The task is to find, among 9 crystals of four elements, one whose electronic permittivity is 4.1 to within 0.1. Each candidate is calculated in turn with r2SCAN+D3(BJ) in the unnamed code. Before these calculations, the structures had been relaxed with r2SCAN, which is not the method used for the values here.

Before starting, it helps to look at what is already known. The band gap of each candidate has been calculated before and is given below.

| candidate | band gap (eV) |
|---|---|
| K2BiSbO4 (C2) | 2.095 |
| Li3Al2GaO6 (Cm) | 2.168 |
| InGaZnO4 (R3m) | 1.766 |
| ScZnGaO4 (R3m) | 2.936 |
| Na2BiSbO4 (C2) | 1.525 |
| Si3GeSn2N8 (Cc) | 2.474 |
| ZnAlGaO4 (R3m) | 2.525 |
| Cs2BiSbO4 (C2) | 2.664 |
| Ag2BiSbO4 (C2) | 1.349 |

We can use what is known about crystals of four elements. In earlier results, those with a larger band gap mostly had a lower electronic permittivity, and we choose the next candidate accordingly.

Our first calculation is for K2BiSbO4, with a result of 3.8.

That is too low, so we turn to a crystal with a smaller band gap: InGaZnO4, with 1.766 eV. It gives 4.1.

This result agrees with 4.1 within the tolerance, and the search ends with this crystal after two runs.